## TeSe5 (P1): setting the distance to the site's neighbours by adjusting the share of Se replaced by Br

To find the share of Se replaced by Br at which TeSe5 (P1) has a distance to the site's neighbours of 2.930 Å (within 0.008 Å), I did a series of PBEsol runs with VASP 6.6.1. I should mention that I'm limited to 0, 4, 10 and 20 %, and runs at any other setting aren't possible.

I started at 10 %, which gave 2.915 Å. Since the result is below the target and one run says nothing about the direction, I ran a second calculation at 20 %, which came to 2.935 Å. That falls within the tolerance, so no further runs were needed. Exactly 2.930 Å would, by interpolation between the runs, correspond to about 17.50 %.